**Screening of crystals that contain palladium for a target formation energy**

The task is to find, among 13 crystals that contain palladium, one whose formation energy equals -0.402 eV/atom within 0.030 eV/atom. Each candidate is calculated in turn with GPAW at the PBEsol level.

Earlier calculations have given the volume per atom for every candidate. These values are collected below.

```
candidate  structure  volume per atom (Å³)
FeCoNiPd        Pmmm                 11.85
PdSb       NiAs type                 20.11
Sr2AlPd2        Fdd2                 23.97
FePd2Pt        F-43m                 14.34
PdReS4          Imma                 19.12
ZnFe2Pd       P4/mmm                 12.90
CaPd2As2      I4/mmm                 18.63
BaPdS2          Imma                 21.78
PdPtGe2       Pmc2_1                 16.01
PdSe          P4_2/m                 19.53
NiPdGe        Pmn2_1                 13.25
Ag2PdSn           Pm                 17.19
PdPtSi         I-4m2                 15.24
```

For crystals that contain palladium, a lower formation energy has mostly been found together with a larger volume per atom in earlier results, and candidates are chosen on this basis.

Starting with PdPtSi, the result is -0.701 eV/atom. Since the result is too low, a smaller volume per atom is required. The candidate FeCoNiPd (11.85 Å³) gives -0.013 eV/atom. A straight line through the last two results puts the target at a volume per atom of about 13.77 Å³. Of the remaining candidates, NiPdGe comes nearest (13.25 Å³) and gives -0.388 eV/atom. Accordingly, NiPdGe is the crystal sought, its value of -0.388 eV/atom meeting the target of -0.402 eV/atom.